The task is to find the biaxial strain in the (010) plane at which W4Si5Ge3 (Cm) has a density of 10.609 g/cm³, within 0.030 g/cm³. The calculations are carried out with AM05 in SIESTA. The runs are restricted to 0, +1.2, +2.4 and +3.6 %, and no other settings can be used.

The first calculation is made at 0 % and gives 10.839 g/cm³. At this stage the value is too high. We know that stretching a crystal usually lowers its density, so we move to +2.4 % and obtain 10.419 g/cm³. From a straight line through the two most recent points, the target lies near +1.3 %. At +1.2 %, the nearest available setting, the result is 10.625 g/cm³. The target of 10.609 g/cm³ is met within the tolerance, and the search ends here.